# Matching a chosen lattice parameter c within crystals of space group Pna2_1

This search goes through 11 crystals of space group Pna2_1 one at a time, calculating the lattice parameter c with MACE-MPA-0+D3(BJ) in MACE 0.3.16, until one reaches 4.888 Å within 0.090 Å.

Known values of mean atomic mass for all candidates:

```json
[
  {"candidate": "ZnGeN2", "mean atomic mass (u)": 41.51},
  {"candidate": "MgSiSb2", "mean atomic mass (u)": 73.98},
  {"candidate": "MgSiN2", "mean atomic mass (u)": 20.10},
  {"candidate": "LiH3CO3", "mean atomic mass (u)": 8.75},
  {"candidate": "MgZnO2", "mean atomic mass (u)": 30.42},
  {"candidate": "Zn2NCl", "mean atomic mass (u)": 45.05},
  {"candidate": "LiH3CS3", "mean atomic mass (u)": 14.77},
  {"candidate": "SiO2", "mean atomic mass (u)": 20.03},
  {"candidate": "ZnSiN2", "mean atomic mass (u)": 30.37},
  {"candidate": "LiNbO3", "mean atomic mass (u)": 29.57},
  {"candidate": "LiGaO2", "mean atomic mass (u)": 27.17}
]
```

As a guide: in earlier results for crystals of space group Pna2_1, a higher mean atomic mass usually came with a larger lattice parameter c. A first run on ZnGeN2 returns a lattice parameter c of 5.224 Å. That is too high, so a crystal with a lower mean atomic mass is next: MgZnO2, whose mean atomic mass is 30.42 u. It gives 5.209 Å. Too high. Moving to a lower mean atomic mass, we try LiGaO2 (27.17 u), which gives 5.045 Å. As the result is above the target, the next candidate should have a lower mean atomic mass. MgSiN2, at 20.10 u, comes out at 4.973 Å. That is the one. Four runs in all.